Finding the biaxial strain in the (001) plane that gives Mg3As2 (Pn-3m) a chosen density

Calculations with PBEsol in the unnamed plane-wave code are used to find the biaxial strain in the (001) plane at which the density of Mg3As2 (Pn-3m) comes to 3.13 g/cm³, within 0.01 g/cm³. Only the settings 0, +0.8, +1.6 and +2.4 % are available for runs.

At +2.4 %, the first run yields 3.06 g/cm³. Here the value is too low, and stretching a crystal usually lowers its density. This points to +1.6 % as the next setting, which yields 3.10 g/cm³.

Following a straight line through the last two runs, the target lies near +1.00 %. The next run uses +0.8 %, the nearest setting, and gives 3.13 g/cm³. Since this falls within the tolerance, the search is complete after three runs.